Which of 14 crystals of space group R-3m has a maximum zone-centre phonon frequency without LO shift of 442 cm⁻¹, within 50 cm⁻¹? To answer this, we run r2SCAN calculations in VASP, one candidate at a time. We already know the mean atomic mass of all candidates, as the following table shows.

```
candidate	mean atomic mass (u)
Bi	208.98
LuTlO2	102.84
SrP2C	40.39
CsICl2	82.68
RbYS2	59.62
CaHgO2	68.17
Ir	192.22
CsBiF4	69.65
CoPdO2	49.34
BaSiF6	34.93
Au3Pt2	196.21
AlCuO2	30.63
SnPbTe2	145.28
SrCN2	31.91
```

Earlier results show a trend for crystals of space group R-3m. When their mean atomic mass is higher, their maximum zone-centre phonon frequency without LO shift is mostly lower, so I let this guide the choice.

1. The first candidate is Bi, and its maximum zone-centre phonon frequency without LO shift is 114 cm⁻¹.
2. Since the last value is too low, the next candidate is Ir, with a lower mean atomic mass of 192.22 u. We obtain 191 cm⁻¹.
3. From a linear estimate based on the last two results, we expect the target near a mean atomic mass of 137.59 u. The nearest remaining candidate is SnPbTe2, at 145.28 u, which yields 109 cm⁻¹.
4. With SnPbTe2, the result moves the wrong way, contrary to the rule of thumb. This shows that more than the mean atomic mass matters, so we keep searching. To raise the result, we look for a crystal with a lower mean atomic mass. LuTlO2, at 102.84 u, gives 489 cm⁻¹.

This matches 442 cm⁻¹ within the tolerance, so the search ends here after four runs.